Target volume per atom for Cd3Pt3Sn2 (Pm) and the strain along [001] under uniaxial stress that gets there

For Cd3Pt3Sn2 (Pm), at which strain along [001] under uniaxial stress does the volume per atom come to 19.383 Å³ within 0.010 Å³? This is settled by PBEsol calculations in VASP. Worth bearing in mind that runs are limited to 0, +1, +2 and +3 %.

A first calculation at 0 % comes out at 19.183 Å³.

+1 % was chosen next because stretching a crystal usually gives it more volume and the last value was too low. It comes out at 19.244 Å³.

The last two runs, joined by a straight line, point to roughly +3.3 %. Running at +3 %, the nearest available, gives 19.380 Å³.

This meets the target of 19.383 Å³ to within the tolerance, and the search ends.

For the record, every run described above, oldest first:

| strain (%) | volume per atom (Å³) |
|---|---|
| 0 | 19.183 |
| 1 | 19.244 |
| 3 | 19.380 |